The aim is to find, among 12 crystals of four elements, one with an effective hole mass of 0.95 mₑ (tolerance 0.06 mₑ). Candidates are calculated one by one using PBE in VASP. Previous calculations supply the band gap of each candidate, shown in the table that follows.

| candidate | structure | band gap (eV) |
|---|---|---|
| Zn3Be2Te3Se2 | R3m | 0.81 |
| LaHfTaO6 | P312 | 4.20 |
| BaSrMg4Bi4 | P-3m1 | 0.40 |
| BaLaInO4 | I4mm | 2.91 |
| Sc2GeSeS3 | Imm2 | 0.46 |
| Zr2SiGeO8 | Imm2 | 2.20 |
| K2CuBiCl6 | Fm-3m | 0.93 |
| Sr2TiSnO6 | Amm2 | 2.39 |
| Hf2Sn2S5O3 | Cm | 0.31 |
| Pb2BrClF2 | P4mm | 3.02 |
| Sc2GaInO6 | P-6m2 | 2.22 |
| Ba2LaNbS6 | C2/m | 0.78 |

For crystals of four elements, earlier results link a larger band gap to a larger effective hole mass in most cases, so candidates were chosen with this in mind.

Starting with Ba2LaNbS6, the calculated effective hole mass is 1.44 mₑ. To bring the value down, a candidate with a smaller band gap is needed. Hf2Sn2S5O3, whose band gap is 0.31 eV, gives 0.93 mₑ. That matches 0.95 mₑ closely enough, so the search stops after two runs.